### Which thickness of a film with (11-20) faces gives Be (hcp) the wanted mean nearest-neighbour distance

The mean nearest-neighbour distance of Be (hcp) was to be brought to 2.1782 Å, within 0.0020 Å, by choosing the thickness of a film with (11-20) faces. Each run used PET-OMAD-S in UPET 0.3.1. Runs were possible only at 3.4, 6.8, 10.2 and 13.6 Å.

The first run, at 10.2 Å, gave 2.1845 Å.
Since the result was too high and the direction was not yet known, a run at 6.8 Å was added. It returned 2.1784 Å.
This was within the tolerance, and the search for 2.1782 Å ended after two runs.